At which strain along [001] under uniaxial stress does the transverse strain of Sc2Al2InN5 (I4/mmm) reach −0.220 %, give or take 0.050 %? Calculations with PBEsol in VASP can answer that. The choice is limited to the settings that can actually be calculated, namely -2, -1, +1 and +2 %.

The search opens at +2 %, with a result of −0.488 %. The value so far is too low. Since a crystal that is stretched in one direction usually shrinks across it, the next setting to try is +1 %, which gives −0.254 %. This meets the target of −0.220 % within the tolerance, so no further runs are needed. In all, the search took two runs.